Calculations with PBEsol in VASP were run one candidate at a time to find which of 15 films that contain indium had an electron affinity of 5.03 eV, within 0.07 eV.

The band gap of each candidate was already known from earlier calculations and is listed below.

```json
[
  {"candidate": "YInTeSe(11-20)", "crystal structure": "R3m", "film": "6.3 Å", "band gap (eV)": 1.1},
  {"candidate": "InN(10-10)", "crystal structure": "wurtzite", "film": "15.3 Å", "band gap (eV)": 0.1},
  {"candidate": "ScIn2Cu3O6(010)", "crystal structure": "C2/m", "film": "4.9 Å", "band gap (eV)": 0.8},
  {"candidate": "AlIn2P3(100)", "crystal structure": "I-4m2", "film": "4.1 Å", "band gap (eV)": 1.7},
  {"candidate": "AlIn2SbAs2(010)", "crystal structure": "Imm2", "film": "4.3 Å", "band gap (eV)": 1.0},
  {"candidate": "Al2GaIn2P5(010)", "crystal structure": "Cm", "film": "7.9 Å", "band gap (eV)": 1.3},
  {"candidate": "In3SbP2(11-20)", "crystal structure": "P3m1", "film": "8.6 Å", "band gap (eV)": 1.0},
  {"candidate": "AlInAsP(010)", "crystal structure": "Pm", "film": "10.2 Å", "band gap (eV)": 0.8},
  {"candidate": "Ga4InAs2P3(010)", "crystal structure": "Cm", "film": "4.0 Å", "band gap (eV)": 1.6},
  {"candidate": "AlIn2As3(100)", "crystal structure": "I-4m2", "film": "10.5 Å", "band gap (eV)": 0.7},
  {"candidate": "InP(110)", "crystal structure": "zinc blende", "film": "8.4 Å", "band gap (eV)": 1.3},
  {"candidate": "In5Sb3As2(11-20)", "crystal structure": "R3m", "film": "6.7 Å", "band gap (eV)": 0.2},
  {"candidate": "Al2Ga2InP5(11-20)", "crystal structure": "R3m", "film": "5.9 Å", "band gap (eV)": 0.4},
  {"candidate": "ScAl2InN4(110)", "crystal structure": "Imma", "film": "8.7 Å", "band gap (eV)": 1.4},
  {"candidate": "ScInS2(11-20)", "crystal structure": "–", "film": "7 Å, S at the surface", "band gap (eV)": 1.0}
]
```

We used a trend seen in earlier results for films that contain indium: a larger band gap mostly went with a smaller electron affinity.

We started with YInTeSe(11-20), which gave 3.27 eV. Since the value was too low, the next candidate had a smaller band gap. This was InN(10-10), with a band gap of 0.1 eV, and it gave 5.04 eV. This crystal met the requirement, and no further candidates were checked.